# Tuning the mean nearest-neighbour distance of NbGa3 (I4/mmm) by pressure

The question is at what pressure the mean nearest-neighbour distance of NbGa3 (I4/mmm) reaches 2.6739 Å, to within 0.0040 Å. It is answered by calculations with PBE in VASP. Only 0, 5, 10 and 15 GPa are on offer as run settings.

First run at 0 GPa: 2.7046 Å. Current result too high. Physically, pressure usually brings the atoms closer together. That points towards 5 GPa, which returns 2.6728 Å. This meets the target of 2.6739 Å to within the tolerance, and the search ends.